Which of the crystals of the NiAs type has the wanted transverse speed of sound

The question is which of 14 crystals of the NiAs type has a transverse speed of sound of 2.438 km/s, within 0.090 km/s. The transverse speed of sound is calculated for one candidate at a time, with PBEsol in VASP. For each candidate, earlier calculations provide the mean nearest-neighbour distance. The table collects these values.

| candidate | mean nearest-neighbour distance (Å) |
|---|---|
| SiGe | 2.605 |
| CoCu | 2.455 |
| CoAs | 2.376 |
| MoAs | 2.540 |
| InSn | 3.060 |
| AlI | 3.212 |
| AlAg | 2.770 |
| LiBr | 2.703 |
| CoSb | 2.551 |
| AuSn | 2.815 |
| AlRu | 2.566 |
| NbS | 2.499 |
| SiSn | 2.809 |
| PtBi | 2.805 |

Earlier results for crystals of the NiAs type help here. In them, mean nearest-neighbour distance and transverse speed of sound mostly move in opposite directions. The choice of candidate follows from this.

1. The first candidate is AlI. Its transverse speed of sound comes out at 1.397 km/s.
2. The value lies below the target. So the next candidate should have a smaller mean nearest-neighbour distance. We take AuSn, whose mean nearest-neighbour distance is 2.815 Å. The result is 1.417 km/s.
3. This result is too low. A crystal with a smaller mean nearest-neighbour distance is tried next. That is MoAs, with a mean nearest-neighbour distance of 2.540 Å. It gives 3.626 km/s.
4. A linear estimate from the last two results points to a mean nearest-neighbour distance of about 2.688 Å. The closest remaining candidate is LiBr, with 2.703 Å. Its result is 2.186 km/s.
5. Drawing a straight line through the two latest results gives a mean nearest-neighbour distance of about 2.674 Å. The nearest candidate left is SiGe, with a mean nearest-neighbour distance of 2.605 Å. Its result is 2.472 km/s.

The result lies within the tolerance. So this is the crystal sought.